This section describes a search for the biaxial strain in the (001) plane that brings the mean nearest-neighbour distance of ZrTaNbN3 (Imm2) to 2.188 Å, within a tolerance of 0.001 Å. All runs used LDA in VASP. The setting can take only the values -1.2, 0, +1.2 and +2.4 %, and no other values were available for the calculations.

At -1.2 %, the first calculation yields 2.166 Å. At this point the value is too low. It is known that stretching a crystal usually moves its atoms apart. Following this, we chose 0 %, which gives 2.182 Å. The value approached the target without reaching it, so the next run is further along, at +1.2 %. This yields 2.188 Å. With this, the target of 2.188 Å is met within the tolerance, and the search is finished after three runs.